# Searching among crystals of space group F-43m for a given Debye temperature

Among 11 crystals of space group F-43m, we seek one whose Debye temperature is 188 K, to within 10 K. Each candidate is calculated in turn with PBE, using VASP 6.6.1.

The mean atomic mass of each candidate is already known and is listed below.

\begin{tabular}{lr}
\hline
candidate & mean atomic mass (u) \\
\hline
GaCo4AuS8 & 54.21 \\
BaPbSO6 & 52.51 \\
RbKHfCl6 & 57.31 \\
MgIn4CdO8 & 51.71 \\
NaLiSiH6 & 7.12 \\
MgSc4ZnN4F4 & 28.68 \\
CsRbGeF6 & 45.00 \\
MgGa4CdO8 & 38.83 \\
ZnRhIrGe & 108.28 \\
K2InTl & 99.35 \\
Al5AuS8 & 42.03 \\
\hline
\end{tabular}

The choice is guided by a tendency seen in earlier results for crystals of space group F-43m: a higher mean atomic mass mostly goes with a lower Debye temperature. We begin with RbKHfCl6, for which the calculation gives 140 K. This is too low, so a crystal with a lower mean atomic mass is taken next: MgIn4CdO8, with a mean atomic mass of 51.71 u. It gives 395 K. As the result is too high, we proceed to GaCo4AuS8, whose mean atomic mass of 54.21 u is higher. The calculation gives 394 K. The closest result of the search was 140 K, obtained for RbKHfCl6. It does not complete the exercise, however. The rule applied throughout, combined with the results so far, confines the wanted mean atomic mass to the interval from 54.21 u to 57.31 u, and no untried candidate has a value there. After three runs, the search is ended without a crystal being found.